Target: a change in volume per atom of −1.53 %, within 0.20 %. Candidates: 11 point defects in crystals that contain indium. Method: PBE+D3(BJ) in Quantum ESPRESSO 7.5, one candidate per run. Values of distance to the site's neighbours for each candidate, from earlier calculations, are listed below.

\begin{tabular}{lrrr}
\hline
candidate & crystal structure & defect & mean distance to neighbours (Å) \\
\hline
GaIn3Te4 & P3m1 & Pb-doped, cell of 32 atoms & 2.986 \\
Ga6In2Se5S3 & P3m1 & 16.7\% Cd & 2.623 \\
GaInSeS & P3m1 & 25\% Sb & 2.760 \\
In2BiSb & P4mm & Te-doped, cell of 32 atoms & 3.029 \\
Ga2In2TeSe3 & P3m1 & 16.7\% P & 2.533 \\
Ga3InSe3S & P3m1 & I-doped, cell of 32 atoms & 2.783 \\
AlInAs2 & P-4m2 & 25\% Si & 2.525 \\
Ga3In3As5P & P3m1 & 20\% C & 2.260 \\
Ga3InSe2S2 & P3m1 & 12.5\% Br & 2.694 \\
GaIn3Se3S & P3m1 & C-doped, cell of 32 atoms & 2.008 \\
GaIn3Te2Se2 & P3m1 & P-doped, cell of 32 atoms & 2.431 \\
\hline
\end{tabular}

Earlier results show that changes in volume per atom of point defects in crystals that contain indium mostly rise with their distances to the site's neighbours. The choice of candidates follows this. The search starts with I-doped Ga3InSe3S, which gives 1.56 %. Above target. Next is AlInAs2 with 25% Si, with a smaller distance to the site's neighbours (2.525 Å). Result: −0.56 %. The linear estimate is a distance to the site's neighbours of about 2.407 Å. Among the candidates not yet calculated, P-doped GaIn3Te2Se2 is closest with 2.431 Å. It gives −2.00 %. The three runs completed do not yield the wanted crystal. Taken together with the search rule, they bound its distance to the site's neighbours between 2.431 Å and 2.525 Å. None of the candidates not yet computed has a distance to the site's neighbours in that interval, so the search stops here. The closest result was P-doped GaIn3Te2Se2's, at −2.00 %.